**Finding the pressure at which KLaHfTiO6 (F-43m) reaches a set minimum direct gap**

Task: set the pressure so that the minimum direct gap of KLaHfTiO6 (F-43m) is 2.909 eV, within 0.005 eV. Method: rSCAN. Program: Quantum ESPRESSO. The crystal structures were relaxed beforehand with r2SCAN, a different method. Runs are possible only at 0, 2, 4, 6 and 8 GPa.

The search starts at 0 GPa. The result is 2.834 eV.
The first run used a setting at one end of the range. Its value was too low. Only settings on one side remain. The next run uses 4 GPa. It gives 2.886 eV.
Drawing a straight line through the last two results points to about 5.8 GPa. The next run is at 6 GPa, the nearest possible. It gives 2.911 eV.
This lies within the tolerance. The search is complete after three runs.